# Searching crystals that contain oxygen for a given effective electron mass

Consider 13 crystals that contain oxygen. Using PBEsol in CP2K, we calculate the effective electron mass candidate by candidate until one reaches 0.88 mₑ within 0.03 mₑ. From earlier calculations we have the minimum direct gap for each candidate. These values are shown below.

```
candidate         structure  minimum direct gap (eV)
Y2MgO4               I4/mmm                    3.132
PbZrO3     cubic perovskite                    2.316
TiSi2GeO8              Immm                    1.471
HfZn2SnO6                R3                    2.399
La5ScO9                  R3                    3.819
LuNbO4             I4_1/amd                    3.956
MgZnGa4O8             F-43m                    2.820
YTaO4                P2_1/c                    2.792
Ca2ZrTiO6              P4mm                    2.588
ScInSi2O7                C2                    3.409
Mg2TiGeO6            P4/mmm                    2.385
KLaTi2O6              Fm-3m                    1.662
SrCaSn2O6             Fm-3m                    1.460
```

Earlier results give a useful hint here. For crystals that contain oxygen, a larger minimum direct gap mostly goes together with a larger effective electron mass, so we can use the minimum direct gap of each candidate to guide the choice. Beginning with PbZrO3, we find 0.26 mₑ. The value lies below the target, so the next candidate should have a larger minimum direct gap. We take LuNbO4, with 3.956 eV, and obtain 0.96 mₑ. Joining the last two results by a straight line, we expect the target near a minimum direct gap of 3.769 eV. The closest remaining candidate is La5ScO9, at 3.819 eV, which yields 0.88 mₑ. This is the crystal we were looking for, and it took three runs to find it.